We wish to identify which of 10 crystals of space group R3m that contain selenium comes within 0.050 eV of a band gap of 0.556 eV. Each candidate is calculated separately in VASP with SCAN. The crystal structures used here had previously been relaxed with PBEsol. The table below gives the mean atomic mass of each candidate, which is known in advance.

\begin{tabular}{lr}
\hline
candidate & mean atomic mass (u) \\
\hline
Cd2SeS & 84.0 \\
MgHg4Te2Se3 & 131.9 \\
CdHgTeSe & 129.9 \\
GePbTeSe & 121.6 \\
Cd5Te3Se2 & 110.3 \\
MgPbTeSe & 109.5 \\
Mg2SeS & 39.9 \\
Zn3Cd2SeS4 & 62.8 \\
MgHgTeSe & 107.9 \\
Hg2TeSe & 151.9 \\
\hline
\end{tabular}

To choose among the candidates, we can draw on earlier results for crystals of space group R3m that contain selenium. In these, crystals with a higher mean atomic mass mostly have a smaller band gap.

Our starting candidate is CdHgTeSe, whose band gap is found to be 0.000 eV. We are below the target, so we look for a lower mean atomic mass. The choice falls on MgPbTeSe, with 109.5 u, which gives 0.694 eV. Assuming a straight line through the two most recent points, the target should correspond to a mean atomic mass of about 113.6 u. We therefore calculate Cd5Te3Se2, whose mean atomic mass of 110.3 u is closest, and obtain 0.559 eV. This is the crystal we were looking for, and the search ends here after three runs.